### Tuning the strain normal to the plane of HfSe2 (R-3m) through the biaxial strain in the (0001) plane

Here the task is to find which biaxial strain in the (0001) plane gives HfSe2 (R-3m) a strain normal to the plane of -1.6 %, within 0.1 %, and rev-vdW-DF2 calculations in VASP 6.6.1 do the work. What we have to work with is a fixed set of settings, namely -3, -1.5, +1.5 and +3 %.

First we try -3 %. That gives 1.3 %. What we have so far is too high. Physics helps here: a crystal that is stretched in a plane usually gets thinner across it. Following that, the next setting is -1.5 %, and it gives 0.7 %. From the last two runs, a straight line suggests about +4.2 %. So +3 % is next, being the nearest we have, and it comes out at -1.6 %. This lands close enough to -1.6 %, so we are done after three runs.